Calculations with r2SCAN in the unnamed code locate the biaxial strain in the (0001) plane that brings the mean nearest-neighbour distance of V2GaC (P6_3/mmc) to 2.1862 Å, within 0.0009 Å. The computed data cover only the settings -1, 0, +1 and +2 %.

A first calculation at 0 % yields 2.1804 Å.

With the current value too low, the search moves to +1 %, because stretching a crystal usually moves its atoms apart. This setting gives 2.1861 Å.

As this lies within the tolerance, no further runs are needed. The search took two runs.